# Finding a crystal with a wanted shear modulus among crystals of four elements

The question was which of 13 crystals of four elements has a shear modulus of 22 GPa, within 3 GPa. The shear modulus had to be calculated with MACE-MPA-0+D3(BJ) in MACE for one candidate at a time.

As a starting point, here are the mean nearest-neighbour distances of the candidates from earlier calculations.

| candidate | mean nearest-neighbour distance (Å) |
|---|---|
| AlGaIn8As10 (Cm) | 2.5733 |
| W2MoSe2S4 (Cm) | 2.4337 |
| BaSrAs4O12 (P2/m) | 1.9437 |
| Li4Ga3InSe8 (R3m) | 2.4089 |
| Ga6Sb3As2P (Cm) | 2.4767 |
| KLiTa2O6 (Cmmm) | 2.1174 |
| BaLi2Ta2O7 (I4/mmm) | 2.0601 |
| Mg2Hg4Te3Se3 (P3m1) | 2.6916 |
| Mg3Cd3Te5Se (Cm) | 2.7399 |
| ScInCu2O4 (P312) | 1.9204 |
| Al2GaInO6 (P-3m1) | 1.9198 |
| La3YI4O4 (I4mm) | 2.6795 |
| Au2HgSiTe4 (I-42m) | 2.6316 |

For crystals of four elements, earlier results indicate that the shear modulus is mostly lower where the mean nearest-neighbour distance is larger. The choice of candidates followed this.

For Ga6Sb3As2P, the first candidate, the result was 32 GPa.

To bring the value down, the next crystal needed a larger mean nearest-neighbour distance. I took Au2HgSiTe4, with 2.6316 Å, and the result was 9 GPa.

On a straight line through the two latest results, the target corresponds to a mean nearest-neighbour distance of about 2.5440 Å. Among the remaining crystals, AlGaIn8As10 is closest at 2.5733 Å. It gave 22 GPa.

The search can stop here, as this crystal matches the target value, 22 GPa.